Goal: among 9 crystals that contain aluminium, one with a Grüneisen parameter of 1.777, within 0.050. I run PET-OMAD-S in UPET 0.3.1 on the candidates one after the other.

Here is the shear modulus of each candidate, as known from earlier work:

```
candidate  structure  shear modulus (GPa)
Al3Ru2        I4/mmm                 96.6
Al3InAs4          Pm                 32.3
Al3Pt5          Cmmm                 75.0
AlIn2Sb2P      I-4m2                 24.7
Al2GaAs2P         Cm                 37.8
AlGaInSb3       Imm2                 23.7
HfAl            Cmcm                 82.5
ScAl2N3        I-4m2                 71.1
AlWB            Cmcm                148.8
```

I go by a trend among crystals that contain aluminium: a higher shear modulus usually comes with a larger Grüneisen parameter.

Candidate 1 is AlIn2Sb2P. Result: 0.598. That is too low, so next is a crystal with a higher shear modulus: HfAl, at 82.5 GPa. It gives 1.763. Close enough to 1.777. This is the one.